Which biaxial strain in the (0001) plane gives GePb2S3 (P-3m1) a strain normal to the plane of -1.10 %? A deviation of up to 0.20 % is accepted. The strain normal to the plane is calculated with PBEsol in Quantum ESPRESSO 7.5. The choice of setting is limited to -2.4, -1.2, +1.2 and +2.4 %.

Start at -1.2 %. This gives 1.19 %. The result is too high, and a crystal that is stretched in a plane usually gets thinner across it. So +1.2 % is the next setting. It yields -1.16 %.

This meets the target, -1.10 %, within the tolerance. The search took two runs. The exact value -1.10 % would fall at roughly +1.14 %, by interpolation between runs.